Which of 13 crystals of space group C2/m had a mean nearest-neighbour distance of 2.58 Å, within 0.03 Å? To find out, we calculated the mean nearest-neighbour distance of one candidate at a time, using r2SCAN+SOC in the unnamed plane-wave code. To guide the search, we used the mean atomic mass, which was already known for all candidates. The table below gives it.

```
candidate   mean atomic mass (u)
VP2                         37.6
W2MoSi6                     70.2
SrTaNO2                     62.9
HfZn3Al2Ga                  71.2
AlWS4                       56.5
ZrIn2F6                     48.3
Si4Sn                       46.2
Na7Ag2P3                    39.1
HfZn3AlGa2                  77.3
Mg6Te5Se                    71.9
Na2Ag7P3                    74.5
Sn6Te5Se                   119.1
Si4Ge                       37.0
```

Our choice was guided by earlier results for crystals of space group C2/m. In those, a higher mean atomic mass had mostly come with a larger mean nearest-neighbour distance.

We began with Si4Ge and obtained a mean nearest-neighbour distance of 2.36 Å. Too low. We moved to a crystal with a higher mean atomic mass and chose AlWS4, at 56.5 u. Its result was 2.32 Å. The result for AlWS4 moved away from the target, against the rule of thumb. So the mean atomic mass was not all that mattered. We continued the search. Since the value was too low, the next candidate needed a higher mean atomic mass. We took HfZn3AlGa2 (77.3 u), which gave 2.75 Å. From a linear estimate through the last two points, the target lay near a mean atomic mass of 69.1 u. The nearest candidate left was W2MoSi6, with 70.2 u. Its result was 2.59 Å. The value lay within the tolerance, so this crystal was the one, and the search was complete after four runs.